Our goal is a crystal with an ionisation energy of 7.09 eV, within 0.10 eV, chosen from 12 films with (100) faces. The calculations use PBEsol in SIESTA, and we run them for one candidate at a time. The crystal structures used here were relaxed beforehand with a different method, PBE. Before we begin, it helps to look at the band gap of each candidate. The values come from earlier calculations and are shown below.

```
candidate,crystal structure,film,band gap (eV)
Al5AsP3N(100),–,"8 Å, N at the surface",1.22
ZrO2(100),Pca2_1,8.0 Å,3.60
AlGa4SbAs4(100),Imm2,8.3 Å,0.85
AlGaWO6(100),P-42_1m,9.2 Å,1.27
YInN2(100),P4/nmm,3.4 Å,0.82
MgZn4Te4Se(100),Imm2,8.7 Å,1.86
Al2Ga3SbN6(100),–,"10 Å, Sb at the surface",2.20
In5AsP4(100),Imm2,6.4 Å,0.66
SiGeO4(100),P2_1,4.4 Å,3.91
LaAgSO(100),P4/nmm,16.4 Å,1.18
Al6Sb2AsP3(100),C2,18.4 Å,0.68
SrSnO3(100),Pnma,8.7 Å,1.24
```

Earlier results for films with (100) faces show that those with a larger band gap mostly have a higher ionisation energy as well. We can use this to guide our choice among the candidates.

First we take YInN2(100), for which the ionisation energy is 3.96 eV. Too low. So the next pick has a larger band gap. ZrO2(100), with 3.60 eV, gives 7.04 eV. That is within the tolerance, which means we have found the crystal we wanted.